The task in this exercise is to find the strain along [001] under uniaxial stress that brings the minimum direct gap of GeSe2 (I-42d) to 2.51 eV, to within 0.01 eV, using HSE06 as implemented in VASP. Before these calculations, all structures were relaxed with a different method, PBE. Calculations are available only at the following settings: 0, +1.5, +3 and +4.5 %.

The first run, at 0 %, gives 2.60 eV. Our first choice was an extreme setting, and it produced a value that is too high. Only one side of the range is left to search. Running +1.5 % gives 2.58 eV. Moving further in the same direction, to +4.5 %, we obtain 2.51 eV. With this result inside the tolerance, the search ends after three runs.

The table below lists every run described above, in the order in which it was made.

```
strain (%),minimum direct gap (eV)
0,2.60
1.5,2.58
4.5,2.51
```